**A search among crystals of three elements for a given effective electron mass**

The task is to identify which of 17 crystals of three elements has an effective electron mass within 0.03 mₑ of 0.33 mₑ, calculating the effective electron mass with PBEsol in CP2K for one candidate at a time. The geometries come from a prior relaxation with r2SCAN.

The table below lists the minimum direct gap of every candidate, taken from earlier calculations.

| candidate | structure | minimum direct gap (eV) |
|---|---|---|
| Mg3HgS4 | P3m1 | 1.20 |
| LaScO3 | C2/m | 3.07 |
| Ge5SnN8 | Pm | 1.64 |
| CaTeO4 | Cmcm | 2.81 |
| Hf3TiO8 | Cmmm | 1.75 |
| Zr3HfO8 | C222 | 4.02 |
| Al2In3P5 | R3m | 1.09 |
| Si2Ge3Sn | Cc | 0.45 |
| LaInSe3 | Pnma | 0.88 |
| SrHfO3 | I4/mcm | 4.16 |
| Mg3Hf2O7 | Cmc2_1 | 4.41 |
| BaSO4 | Cmcm | 5.70 |
| SiP12O20 | I23 | 3.44 |
| SiSn3O8 | P2/m | 1.27 |
| Zr3HfO8 | P-4m2 | 4.18 |
| HfSnO4 | R-3m | 2.79 |
| Ti2Si3C5 | P3m1 | 1.21 |

Earlier results show a trend for crystals of three elements. Those whose minimum direct gap is larger mostly have a larger effective electron mass, and this guides the selection.

1. The search begins with LaScO3, which gives 1.00 mₑ.
2. That is too high, so a crystal with a smaller minimum direct gap comes next: LaInSe3, with a minimum direct gap of 0.88 eV. It gives 0.32 mₑ.

The search therefore ends: this is the crystal sought.